This section shows how to search a set of 17 crystals of three elements for a formation energy of -2.09 eV/atom, within 0.08 eV/atom. The formation energy of each candidate is calculated in turn with SevenNet-0 in SevenNet 0.13.0.

Earlier calculations have already given the mean nearest-neighbour distance of every candidate. These values are collected in the following table.

```
candidate  structure  mean nearest-neighbour distance (Å)
LiCuAu          Imma                                2.675
Cd3Se2S           Cm                                2.620
YInCu2       Heusler                                2.880
BaGa4Sn         P3m1                                2.882
Li2TeO4         Cmcm                                1.897
InAg2Au         P3m1                                2.907
FeCoNi2         Pmm2                                2.457
Na3InO2         Pmmm                                2.290
Fe2Co5Pt3       P3m1                                2.498
YScN2           C2/m                                2.310
Sr4P2O        I4/mmm                                2.697
SnSiO4       P-42_1m                                1.845
AlInSe3     P6_3/mmc                                2.577
Li3CuF6       P2_1/c                                1.938
YScN2         P4/mmm                                2.368
MgZnO2        P4/mmm                                2.146
Hf3Ti2N5        R-3m                                2.196
```

It helps to know a trend seen in earlier results for crystals of three elements: a larger mean nearest-neighbour distance usually comes with a higher formation energy. We rely on this trend when picking candidates. For the first run we choose YScN2 (C2/m), and obtain -1.81 eV/atom. The result exceeds the target. Following the rule of thumb, we move to a smaller mean nearest-neighbour distance and calculate Hf3Ti2N5, whose mean nearest-neighbour distance is 2.196 Å. The result is -1.78 eV/atom. Contrary to the rule of thumb, Hf3Ti2N5 moves the result away from the target. We should keep in mind that other factors besides the mean nearest-neighbour distance play a part. We are above the target, so we look for a smaller mean nearest-neighbour distance. The choice falls on MgZnO2, with 2.146 Å, which gives -2.04 eV/atom. This is the crystal we were looking for, and the search ends here after three runs.